## Target density of states near the Fermi level among films that contain tungsten

Which of 12 films that contain tungsten has a density of states near the Fermi level of 0.291 states/eV per atom, to within 0.030 states/eV per atom? Calculations with PBE in Quantum ESPRESSO 7.5, one candidate at a time, answer this.

We already have the mean nearest-neighbour distances of all the candidates from earlier work:

```
candidate	crystal structure	film	mean nearest-neighbour distance (Å)
VWMoSi2Ge(100)	–	8 Å, V at the surface	2.60
TiTa2W2Mo(010)	–	14 Å, Ti at the surface	2.74
WO2(100)	rutile	12.5 Å	1.95
HfTaWSi6(001)	–	13 Å, Hf at the surface	2.58
WSi2(001)	I4/mmm	7.9 Å	2.56
HfWN2(11-20)	P-6m2	5.5 Å	2.12
W2Mo(100)	C2/m	9.5 Å	2.67
TaWMo(010)	Fmm2	6.9 Å	2.74
AgW2(010)	Fmmm	6.6 Å	2.68
NbWCN(11-20)	P3m1	8.8 Å	2.13
WMo(110)	CsCl type	13.5 Å	2.69
WMoN2(11-20)	P6_3/mmc	4.3 Å	2.08
```

Among films that contain tungsten, a larger mean nearest-neighbour distance has mostly gone with a higher density of states near the Fermi level in earlier results. We use this to choose the next candidate.

For WMo(110), the first candidate, the calculated density of states near the Fermi level is 0.691 states/eV per atom. Too high, then, so we look for a smaller mean nearest-neighbour distance and pick NbWCN(11-20) (2.13 Å). The result is 0.526 states/eV per atom. Since the value is too high, a crystal with a smaller mean nearest-neighbour distance comes next. That is WO2(100), at 1.95 Å, and it yields 0.302 states/eV per atom. This is the crystal in question, found after three runs.